Which of 10 crystals that contain phosphorus comes to a band gap of 1.58 eV, within 0.06 eV, was determined through successive r2SCAN calculations in VASP, one candidate per run. The crystal structures used in these calculations had previously been relaxed with PBEsol. The table below gives the known mean atomic mass of every candidate.

```
candidate	mean atomic mass (u)
NbP (WC type)	62
Ga2In3AsP4 (Imm2)	68
BPS4 (I-4)	28
Al6Sb3AsP2 (Cm)	55
TaGaP (P-62m)	94
Ga2In4As5P (P3m1)	84
In4Sb2AsP (R3m)	101
Mg3P2 (P-3m1)	27
K4PCl (P-6m2)	37
Ga5InAs5P (P3m1)	72
```

The choice was guided by earlier results for crystals that contain phosphorus, in which a higher mean atomic mass usually accompanied a smaller band gap.

A calculation for Ga5InAs5P, the first candidate, yields 0.51 eV. This is too low, so a crystal with a lower mean atomic mass is taken next: K4PCl, with a mean atomic mass of 37 u. It gives 0.72 eV. The value being too low, the search turns to Mg3P2, which has a lower mean atomic mass (27 u). Its calculated value is 1.58 eV. Its result meets the target of 1.58 eV within the tolerance, which identifies it as the crystal sought.